The strain along [010] under uniaxial stress is sought at which the mean nearest-neighbour distance of Pb3O4 (Pbam) comes to 2.270 Å, to within 0.001 Å. Runs use PET-OMat-S with UPET. The answer is limited to the computed settings, which are 0, +1.5, +3 and +4.5 %.

A first calculation at 0 % yields 2.261 Å.

So far the value is too low. It is known that stretching a crystal usually moves its atoms apart. Accordingly +3 % is tried next and yields 2.270 Å. This satisfies the tolerance. No more settings are tried.